The target is a density of 5.74 g/cm³ ± 0.01 g/cm³ for Ba4CaZr5O15 (Cmmm). The strain along [001] under uniaxial stress is varied and each setting is evaluated with PET-OMat-S in UPET. Calculations are available only at the following settings: -2, -1, 0, +1 and +2 %.

At 0 %, the initial calculation yields 5.70 g/cm³. The current value is too low. Since stretching a crystal usually lowers its density, the next run uses -2 % and gives 5.77 g/cm³. Taking the last two results as linear gives about -1.1 % for the target. The nearest available setting is -1 %, with 5.73 g/cm³. With this result inside the tolerance, the search concludes after three runs.